**Exercise: a search through crystals that contain gallium for a chosen band gap**

In this exercise, we search 13 crystals that contain gallium for one with a band gap of 2.746 eV, to within 0.100 eV. Each candidate is calculated separately with G0W0@PBE in VASP 6.6.1. The structures used here come from an earlier relaxation with PBEsol.

For every candidate, the mean atomic mass is known in advance. Here are the values:

```
candidate          mean atomic mass (u)
AlGa2InP4 (Pm)                     50.6
GaIn2P3 (P3m1)                     65.4
Ga3AlN4 (Amm2)                     36.5
Sc2GaInN4 (Pmm2)                   41.3
Sc3GaN4 (P4/mmm)                   32.6
AlGa2InAsP3 (Pm)                   56.1
Sc2GaInN4 (P2/m)                   41.3
Al3GaAs2P2 (Pm)                    45.3
Sc2AlGa3N6 (P31m)                  34.2
Y2GaN3 (P3m1)                      48.3
LaScAlGaO6 (R3)                    37.7
Al3Ga2BN6 (P31m)                   26.3
AlGaInAs3 (Cm)                     72.7
```

For crystals that contain gallium, a higher mean atomic mass mostly goes with a smaller band gap, according to earlier results. This helps us decide which candidate to try. Our first run is for LaScAlGaO6, which gives 6.785 eV. We need a lower result, which points to a higher mean atomic mass. AlGaInAs3, with 72.7 u, gives 1.303 eV. The last two results, joined by a straight line, point to a mean atomic mass of about 63.5 u. Among those left, GaIn2P3 is closest at 65.4 u. It gives 1.226 eV. Unexpectedly, GaIn2P3 lands further from the target than before. The mean atomic mass alone does not decide the result. We keep searching. We need a higher result, which points to a lower mean atomic mass. AlGa2InAsP3, with 56.1 u, gives 1.662 eV. Since we are below the target, we move to a lower mean atomic mass and try Y2GaN3, with a mean atomic mass of 48.3 u. This gives 1.653 eV. The result for Y2GaN3 moved away from the target, against the rule of thumb. So the mean atomic mass is not all that counts. We continue the search. Since we are below the target, we move to a lower mean atomic mass and try Sc2GaInN4 (Pmm2), with a mean atomic mass of 41.3 u. This gives 2.709 eV. That meets the target of 2.746 eV within the tolerance, so this is the crystal we wanted.